### TiW (Cmmm): determination of the biaxial strain in the (001) plane required for a specified Fermi velocity

The aim is to establish, by LDA calculations in GPAW 26.7.0, the biaxial strain in the (001) plane at which the Fermi velocity of TiW (Cmmm) equals 4.12 ×10⁵ m/s to within 0.01 ×10⁵ m/s. Before these calculations, all structures had been relaxed using PBEsol. The settings that can be calculated are -3, -2, -1 and 0 %. Values in between cannot be run.

The first run, at 0 %, gives 4.16 ×10⁵ m/s.
Because the first setting was at the edge of the range and its value was too high, the remaining settings all lie in one direction. −2 % follows and returns 4.08 ×10⁵ m/s.
On a linear estimate the target lies at roughly −1.0 %, so the next run was at −1 %. It gives 4.12 ×10⁵ m/s.
That is close enough to the target, and the search stops at this point.